# Crystals of the Cu3Au type that contain palladium: picking a crystal with the desired longitudinal speed of sound

The question is which of these 8 crystals of the Cu3Au type that contain palladium has a longitudinal speed of sound of 3.05 km/s, within 0.05 km/s. The longitudinal speed of sound is calculated with PET-MAD-S 1.6 in UPET, one candidate at a time.

Here is the mean atomic mass for all candidates, which was known beforehand.

```
candidate  mean atomic mass (u)
Pd3Sn                       109
AgPd3                       107
Ag3Pd                       108
LuPd3                       124
ScPd3                        91
Au3Pd                       174
Cd3Pd                       111
Cu3Pd                        74
```

Among crystals of the Cu3Au type that contain palladium, a higher mean atomic mass has mostly gone with a lower longitudinal speed of sound in earlier results, so the next candidate is chosen accordingly.

Starting with Pd3Sn, the calculated longitudinal speed of sound is 4.27 km/s. Too high. The next candidate is Au3Pd, whose mean atomic mass is higher at 174 u, and it gives 3.05 km/s. That is within the tolerance, so this crystal is the one being looked for.